Here it is shown how one of 8 crystals with the zinc-blende structure can be found with a minimum direct gap within 0.1 eV of 1.3 eV. Each calculation is made with SCAN in GPAW 26.7.0 and covers a single candidate. The structures were not relaxed in these calculations. They had already been relaxed with PBE. The table below gives the known mean atomic mass of all candidates.

| candidate | mean atomic mass (u) |
|---|---|
| GaAs | 72.32 |
| GaP | 50.35 |
| AlAs | 50.95 |
| CdS | 72.23 |
| InP | 72.90 |
| CuCl | 49.50 |
| BP | 20.89 |
| ZnS | 48.72 |

For crystals with the zinc-blende structure, the mean atomic mass and the minimum direct gap have mostly moved in opposite directions in earlier results: a higher mean atomic mass went with a smaller minimum direct gap. The next candidate is chosen on this basis.

The first candidate is AlAs, for which a minimum direct gap of 2.3 eV is obtained. The result lies above the target. For this reason CdS is taken next, as its mean atomic mass is higher (72.23 u). A value of 1.4 eV is obtained. This result lies within the tolerance, and the search among the crystals is stopped here after two runs.